**Finding the biaxial strain in the (001) plane that gives InSb (rock salt) the wanted Fermi velocity**

So here's the problem: for InSb (rock salt), what biaxial strain in the (001) plane gives a Fermi velocity of 9.908 ×10⁵ m/s, to within 0.010 ×10⁵ m/s? We'll work it out with PBEsol calculations in Elk 10.4.9. We took the structures as relaxed with r2SCAN and then ran the calculations on them. The set of possible runs is limited to 0, +0.5, +1 and +1.5 %.

The first run, at 0 %, gives 9.974 ×10⁵ m/s. So the opening run was at the edge of the range, and it gave too high a value. There is no room to go further out, which means every remaining candidate is on one side. We take +0.5 % next and get 9.902 ×10⁵ m/s. Since this is within the tolerance of the target value, there is no need for another run. Interpolating between the runs, we'd hit exactly 9.908 ×10⁵ m/s at about +0.458 %.